# The ionisation energy of films that contain zinc and selection of a candidate with the target value

Which of 12 films that contain zinc has an ionisation energy of 6.63 eV, within 0.04 eV, was determined by calculating the ionisation energy of the candidates one by one with HSE06@PBE in GPAW 26.7.0. The crystal structures had been relaxed beforehand with PBE.

The band gap of each candidate, as known from earlier calculations, is listed in the following table.

| candidate | crystal structure | film | band gap (eV) |
|---|---|---|---|
| Zn2SeS(11-20) | P3m1 | 7.9 Å | 3.32 |
| Zn3Se2S(11-20) | P3m1 | 4.0 Å | 3.55 |
| ZnHgS2(11-20) | P3m1 | 4.0 Å | 3.15 |
| ZnSiN2(11-20) | R-3m | 8.5 Å | 2.50 |
| Zn2Cd2Hg2Te3Se3(010) | – | 9 Å, Se at the surface | 1.42 |
| Mg3ZnO4(100) | I4/mmm | 8.5 Å | 4.02 |
| MgZnCdTe3(11-20) | P3m1 | 9.1 Å | 2.47 |
| ZnCdTeSe(11-20) | R3m | 4.4 Å | 2.82 |
| ZnSe2(110) | Pa-3 | 9.0 Å | 1.72 |
| Zn3TeSeS(010) | Cm | 4.1 Å | 3.48 |
| MgZnSeS(11-20) | P3m1 | 10.1 Å | 3.38 |
| ZnCdHgS3(010) | Cm | 4.1 Å | 2.86 |

For films that contain zinc, earlier results indicate that the ionisation energy is mostly higher when the band gap is larger. This relation was applied in selecting the candidates.

For ZnSiN2(11-20), the first candidate, the ionisation energy was calculated as 6.24 eV. This result is too low, so a crystal with a larger band gap was chosen next: Zn2SeS(11-20), whose band gap is 3.32 eV. It gave 6.74 eV. According to a linear estimate, the target corresponded to a band gap of about 3.14 eV. The next candidate was ZnHgS2(11-20) (3.15 eV), which gave 6.86 eV. The result for ZnHgS2(11-20) moved away from the target, contrary to the rule of thumb, which indicates that the band gap is not the only factor. The search was nevertheless continued. A crystal with a smaller band gap was required, since the result was too high. For ZnCdTeSe(11-20), with 2.82 eV, the calculation yielded 6.15 eV. Fitting a straight line to the last two results pointed to a band gap of about 3.04 eV. Next was ZnCdHgS3(010), with 2.86 eV, the nearest available. Result: 6.61 eV. This crystal is therefore the one that was sought, and the search was ended.